# Selecting from sheets that contain chlorine by electron affinity

Among 8 sheets that contain chlorine, which one has an electron affinity of 4.39 eV (within 0.09 eV)? We compute candidates singly with LDA in GPAW. The calculations start from structures already relaxed with r2SCAN+D3(BJ). Earlier calculations give the band gap of each candidate, as the following table lists.

```
candidate                     form  band gap (eV)
Cd3Br4Cl2             single layer           3.44
BeCl2                     3 layers           6.05
AlClO                     2 layers           5.74
CdCl2      turned 180°, Cl over Cl           3.74
AlCl3                     4 layers           5.21
YCl3                      2 layers           4.54
ScAlCl6               single layer           3.69
MgCl2                     2 layers           4.18
```

Earlier results on sheets that contain chlorine guide the search. In that group, crystals whose band gap is larger mostly have a smaller electron affinity. The first candidate is BeCl2, and its electron affinity comes out as 1.71 eV. Too low, so we turn to a smaller band gap and pick ScAlCl6 (3.69 eV). The result is 4.49 eV. A straight line through the last two results places the target at a band gap of about 3.77 eV. Among the remaining candidates, CdCl2 comes nearest, with 3.74 eV, and gives 4.44 eV. The result satisfies the target 4.39 eV, so the search ends here. It takes three runs.